The pressure is sought at which the volume per atom of RuSi (P2_13) comes to 13.181 Å³ (tolerance 0.020 Å³). Method: PBE in the unnamed code. The available settings are 0, 1.5, 3, 4.5 and 6 GPa, and no others.

At 0 GPa: 13.279 Å³.

The current value is too high. As pressure lowers the volume per atom, 3 GPa is the setting to try next. It gives 13.093 Å³.

A linear estimate puts the target at about 1.6 GPa, so 1.5 GPa is next and gives 13.181 Å³.

The result is close enough to 13.181 Å³, so the search is complete after three runs.